This search examines 8 films that contain palladium for a work function of 4.352 eV, with a tolerance of 0.030 eV. Each candidate is calculated individually with rev-vdW-DF2, using CP2K.

Earlier calculations provide the mean nearest-neighbour distance for every candidate, as given in the following table.

```
candidate        crystal structure                     film  mean nearest-neighbour distance (Å)
PdTeSe(11-20)                 P3m1                    9.8 Å                               2.5531
HfPdBi(110)                   I4mm                    9.6 Å                               2.8083
PdPtSi2(100)                Pmn2_1                    7.1 Å                               2.4025
PdTe(10-10)              NiAs type                    7.2 Å                               2.7806
Ti5Ni3Pd2(010)                   –  10 Å, Pd at the surface                               2.4866
PdSn(001)                     Pnma                   12.6 Å                               2.7151
BaPdAs(11-20)                P-6m2                   10.8 Å                               2.7820
Ti4PdSi2Ge(010)                  –   7 Å, Pd at the surface                               2.5650
```

In earlier results for films that contain palladium, the crystals with a larger mean nearest-neighbour distance mostly have a smaller work function. The search makes use of this.

The first candidate is PdTeSe(11-20), with a calculated work function of 4.840 eV. The value is above the target. A larger mean nearest-neighbour distance is therefore sought, and PdSn(001) (2.7151 Å) is calculated next, giving 4.354 eV. This result matches the target within the tolerance, so the crystal is the one being looked for. The search required two runs.